Calculations with PBE in SIESTA are used to determine the biaxial strain in the (0001) plane at which SiC (P3m1) attains a minimum direct gap of 3.089 eV, to within 0.005 eV. Before these calculations were made, the structures had been relaxed with a different method, PBEsol. Only the settings 0, +1.2, +2.4 and +3.6 % are open to calculation, which means that the value in question has to be located within this fixed set.

We begin at 0 %, where the calculation gives 3.123 eV. The search began at an end of the available settings, where the result proved too high. With every remaining option on the opposite side, the natural next step was +2.4 %, and it produced 3.089 eV. This meets the target: at +2.4 % the result is 3.089 eV, after two runs in all.